The volume per atom of crystals that contain silicon: finding a match to a target

Among 12 crystals that contain silicon, one with a volume per atom of 11.169 Å³, within 0.200 Å³, is sought. Candidates are calculated one at a time with PBE in VASP.

The mean atomic mass of each candidate is already known:

| candidate | structure | mean atomic mass (u) |
|---|---|---|
| CoNi2IrSi4 | Pm | 60.1 |
| Pt4SiGe | C2/m | 146.8 |
| Zr2Pt2SiGe | R3m | 112.2 |
| Zr2HfSiO8 | Amm2 | 43.1 |
| FeNiRu2Si8 | R3m | 45.1 |
| ZrHfTa2Si4 | Pmm2 | 93.0 |
| Si4GeC3 | Pm | 27.6 |
| HoCo3Si7 | R-3c | 48.9 |
| NbSi4C5 | I-4m2 | 26.5 |
| HfTi3Si4 | Pmm2 | 54.3 |
| HfTa6SiC4 | P-6m2 | 111.7 |
| Pr3Ni6Si2 | Im-3m | 75.6 |

For crystals that contain silicon, earlier results link a higher mean atomic mass to a larger volume per atom in most cases, which guides the choice of candidate.

1. The first result, for FeNiRu2Si8, is 14.128 Å³.
2. This is more than the target, which points toward a lower mean atomic mass. Si4GeC3, with 27.6 u, gives 13.290 Å³.
3. The value is too high, so NbSi4C5 is tried next for its lower mean atomic mass of 26.5 u. It gives 11.269 Å³.

The search therefore ends here with the crystal sought.